**Finding the pressure that gives ZnSn3O4 (P4mm) the volume per atom we want**

Here we're looking for the pressure that gives ZnSn3O4 (P4mm) a volume per atom of 16.17 Å³, within 0.10 Å³. The calculations are done with rVV10 in the unnamed plane-wave code. We can only run it at 0, 1.5, 3, 4.5 and 6 GPa, so those are the settings to pick from.

We start at 0 GPa and get 18.12 Å³. So far the result is too high. The physics helps here: pressure lowers the volume per atom. Following that, we pick 1.5 GPa, which comes out at 17.21 Å³.

From a straight line through the last two runs, the target should be around 3.2 GPa. We run at 3 GPa, the nearest available setting, and get 16.58 Å³. The linear estimate from the last two runs puts the target at about 4.0 GPa. At 4.5 GPa, the nearest option, we get 16.10 Å³. That's within the tolerance of the target, so we can stop here.